Finding the right biaxial strain in the (001) plane for a target mean nearest-neighbour distance of HfPt2SnSe8 (P2/m)

Using rev-vdW-DF2 in VASP, we search for the biaxial strain in the (001) plane that gives HfPt2SnSe8 (P2/m) a mean nearest-neighbour distance of 2.568 Å, within a tolerance of 0.001 Å. Only the settings -1.5, -0.75, 0, +0.75 and +1.5 % can actually be computed here.

A first run at -0.75 % comes out at 2.573 Å. The current value is too high. From physics, stretching a crystal usually moves its atoms apart, so the search moves on to -1.5 %. The result is 2.569 Å. This is within the tolerance, and no further runs are needed.